## Crystals that contain zirconium with a given Debye temperature

For 12 crystals that contain zirconium, the question is which one has a Debye temperature of 403.3 K within 10.0 K. Runs use PET-OMAD-S with UPET, one crystal at a time.

The following values of mean nearest-neighbour distance come from earlier calculations on the candidates.

```
candidate   structure  mean nearest-neighbour distance (Å)
ZrOs        CsCl type                                 2.81
Zr2TiN3        I4/mmm                                 2.17
Zr4NbN5          R-3m                                 2.25
ZrHf3Al2C2       P3m1                                 2.44
Zr2Nb2CN3        P4mm                                 2.19
Zr2HfAlN         Cmcm                                 2.37
SrZrAl2Ge2       Imm2                                 2.63
ZrHf2Ti2N5       Imm2                                 2.17
Zr2CN          P4/mmm                                 2.30
Zr2GaSb          Amm2                                 2.73
Zr3AlN           Cmcm                                 2.37
ZrNb2B6          R-3m                                 2.01
```

Among crystals that contain zirconium, a larger mean nearest-neighbour distance has mostly gone with a lower Debye temperature in earlier results. The choice of the next candidate relies on this, within crystals that contain zirconium only.

The search begins with ZrOs, whose Debye temperature comes out at 338.0 K.

The result falls short of the target. Next is Zr2GaSb, whose mean nearest-neighbour distance is smaller at 2.73 Å, and it gives 295.8 K.

Zr2GaSb goes against the expected trend and lands further from the target. The mean nearest-neighbour distance alone does not decide, and the search goes on. The next candidate, SrZrAl2Ge2, has a smaller mean nearest-neighbour distance of 2.63 Å and gives 295.4 K.

With SrZrAl2Ge2, the result moved the wrong way despite its mean nearest-neighbour distance. Other factors play a part, and the search goes on. The next candidate, ZrHf3Al2C2, has a smaller mean nearest-neighbour distance of 2.44 Å and gives 408.0 K.

This matches the target of 403.3 K within the tolerance, so the crystal is the one looked for.